Here's the question. At what share of Ni replaced by Pt does the transverse speed of sound of AlNi3 (Cu3Au type) reach 3.2 km/s, within 0.1 km/s? We answer it with PBEsol calculations in the unnamed code. The choices are 0, 16.7, 50, 83.3 and 100 %. Those are the only settings we can run.

We start at 100 %. That gives 2.5 km/s.

Too low at the extreme setting. So we can drop that end and look only the other way. 83.3 % is next. The result is 2.6 km/s.

The value moved toward the target but stopped short. So we try 16.7 %, further along. It gives 3.2 km/s.

That is close enough to 3.2 km/s. The search is done after three runs.

To sum up, here are all the runs in the order we made them.

```
share replaced (%)  transverse speed of sound (km/s)
100                                              2.5
83.3                                             2.6
16.7                                             3.2
```